Searching crystals of three elements for a target shear modulus

Among 12 crystals of three elements, we look for one whose shear modulus equals 58.5 GPa to within 3.0 GPa. The shear modulus is calculated with PET-MAD-S 1.6 in UPET, one candidate after another.

The following table summarises the volume per atom for all candidates, as obtained in earlier calculations.

```
candidate,structure,volume per atom (Å³)
Ga2BiN3,Cm,13.7
Y3BiCl12,Im-3m,37.4
Si6SnPb,R3m,24.0
TiTa5C6,Cmmm,11.0
BaTiS4,C2/c,28.0
ZnPtAs2,R3m,21.9
CaCd2As2,P-3m1,24.2
TiNbSi4,Amm2,14.4
Cu6SnPb,Pmm2,14.7
Ga3InSb4,P-43m,30.4
Si10Ge5C,P1,19.4
Al2TeC,R3m,19.2
```

Among crystals of three elements, a larger volume per atom has mostly gone together with a lower shear modulus in earlier results. We use this trend to decide which candidate to try next.

For the first candidate, Ga3InSb4, the shear modulus comes to 25.7 GPa. Since the value is too low, the search turns to a smaller volume per atom, choosing CaCd2As2 (24.2 Å³). It gives 30.2 GPa. As the last result is too low, we pick Al2TeC, whose volume per atom of 19.2 Å³ is smaller, and find 48.3 GPa. A linear estimate from the last two results places the target near a volume per atom of 16.4 Å³. Among those left, Cu6SnPb comes closest with 14.7 Å³, and the calculation gives 34.0 GPa. The result for Cu6SnPb moved away from the target, against the rule of thumb, so the volume per atom is evidently not all that counts. We nevertheless continue the search. To raise the result, a candidate with a smaller volume per atom is selected: TiTa5C6 (11.0 Å³), giving 153.4 GPa. By a linear estimate from the last two results, the target should lie at a volume per atom of about 13.9 Å³. The candidate left that comes nearest is Ga2BiN3, with 13.7 Å³, and its result is 57.2 GPa. That falls within the tolerance, so the search ends here with this crystal after six runs.